Screening crystals of two elements for a specified Debye temperature

Among 14 crystals of two elements, a Debye temperature of 207.0 K (tolerance 20.0 K) is sought. Each candidate is calculated in turn with MACE-MPA-0 using MACE. From earlier calculations, the mean nearest-neighbour distance values are as follows.

```
candidate,structure,mean nearest-neighbour distance (Å)
GeSn7,Cm,2.77
CrAl5,P6_322,2.71
Cu4Pt,R-3m,2.57
NaSb,P4/mmm,3.29
CoRu,NiAs type,2.58
LiGa3,Cu3Au type,2.88
CdSe,rock salt,2.87
Pd2Pt3,C2/m,2.79
CaPb3,Cu3Au type,3.50
MoSi2,I4/mmm,2.61
Co2Ir,CdI2 type,2.51
ScP,rock salt,2.66
HfB2,P6/mmm,2.05
Pd4Mo,I4/m,2.75
```

In earlier results for crystals of two elements, the Debye temperature is mostly lower when the mean nearest-neighbour distance is larger. This is used to choose the next candidate. Run 1 is Pd2Pt3. Its Debye temperature is 246.4 K. The value is above the target, so CdSe comes next. Its mean nearest-neighbour distance, 2.87 Å, is larger, and its result is 229.1 K. Since the value is above the target, a candidate with a larger mean nearest-neighbour distance follows: LiGa3, at 2.88 Å. Result: 218.8 K. It matches the target of 207.0 K. Search complete after three runs.